## Finding the right biaxial strain in the (0001) plane for a chosen volume per atom in AlBN2 (P3m1)

Our target is a volume per atom of 8.474 Å³ for AlBN2 (P3m1), within 0.030 Å³, and the setting to vary is the biaxial strain in the (0001) plane. Each run is a PET-MAD-S 1.6 calculation in UPET. The choice is limited, as the calculations can be carried out only at -2, -1, 0, +1 and +2 %.

Starting at 0 %, we obtain 8.206 Å³. At this point the value is too low. It is well established that stretching a crystal usually gives it more volume, so +1 % is the sensible next step. It gives 8.344 Å³.

On a straight line through the last two points, the target falls at about +1.9 %. The closest setting we can use is +2 %, and it yields 8.480 Å³. That is within the tolerance, so the search stops here.